The aim is to find the share of Ta replaced by Nb at which TaB (rock salt) has a density of 7.01 g/cm³, to within 0.30 g/cm³. Calculations use MS-PBEl in VASP 6.6.1. Only the settings 0, 25, 50, 75 and 100 % can be used.

A first calculation at 25 % yields 11.72 g/cm³. This lies above the target. A second setting, 0 %, is tried to find the direction. The result is 13.29 g/cm³. The last step went the wrong way. The next run is at 75 %, on the other side. It gives 8.61 g/cm³. That moved toward the target but fell short. At 100 %, further on, the result is 7.07 g/cm³. This is within the tolerance, so the search ends.